Which strain along [010] under uniaxial stress gives TiMo (Cmmm) the volume per atom I want

The question here is which strain along [010] under uniaxial stress gives TiMo (Cmmm) a volume per atom of 15.865 Å³, within 0.006 Å³. I calculated it with PBE in GPAW 26.7.0. Runs are possible at -2.4, -1.6, -0.8 and 0 % and at no other settings.

First run: -2.4 %, result 15.852 Å³. The result so far is too low. Since stretching a crystal usually gives it more volume, I moved to -1.6 %, which gives 15.882 Å³. I stopped here without a setting that works. The neighbours -2.4 % and -1.6 % give results on either side of 15.865 Å³, and neither falls within the tolerance. -2.4 % comes closest with 15.852 Å³. Interpolating linearly between them gives about -2.05 %.